## Sc4InN5 (I4/m): mean nearest-neighbour distance as controlled by biaxial strain in the (100) plane

Target: a mean nearest-neighbour distance of 2.194 Å ± 0.001 Å for Sc4InN5 (I4/m). The setting varied is biaxial strain in the (100) plane, and each run is a PBE calculation in VASP 6.6.1. The available settings are limited to -2.4, -1.6, -0.8 and 0 %.

At 0 %, the starting point, the result is 2.215 Å. It is known that stretching a crystal usually moves its atoms apart. As the value at this point was too high, −0.8 % was chosen next and returned 2.208 Å. On a straight-line estimate the target falls at about −2.40 %, so the next run is at the nearest setting, −2.4 %. It gives 2.194 Å. As this is close enough to the target of 2.194 Å, no further runs were needed.